Calculations with G0W0@PBE in ABINIT 10.8.3 are used to identify which of 8 crystals of space group P4/mmm that contain chlorine reaches a minimum direct gap of 3.289 eV, within 0.200 eV, by taking the candidates one at a time. Before these calculations, the crystal structures had been relaxed with a different method, namely PBE. The following table gives the known mean atomic mass of each candidate.

```
candidate  mean atomic mass (u)
Rb2BrCl                    71.6
In2BrCl                    86.2
Cs2BrCl                    95.3
CsSnI2Cl                  108.2
Na2BrCl                    40.3
NaLiCl2                    25.2
Ag2BrCl                    82.8
K2BrCl                     48.4
```

For crystals of space group P4/mmm that contain chlorine, earlier results suggest that the mean atomic mass and the minimum direct gap tend to move in opposite directions: a higher mean atomic mass mostly comes with a smaller minimum direct gap. This guides the choice of candidates. For the first candidate, CsSnI2Cl, the minimum direct gap is found to be 1.033 eV. Being below the target, the result points toward a lower mean atomic mass, so we calculate Ag2BrCl (82.8 u) and find 4.096 eV. Drawing a straight line through the two latest results, we expect the target near a mean atomic mass of 89.5 u. The closest remaining candidate is In2BrCl (86.2 u), which yields 2.016 eV. The results gathered so far, read alongside the rule that steered the search, point to a mean atomic mass somewhere between 82.8 u and 86.2 u for the crystal we are looking for. None of the remaining candidates lies in that range, so the search stops here. Of all the crystals computed, Ag2BrCl came nearest, at 4.096 eV.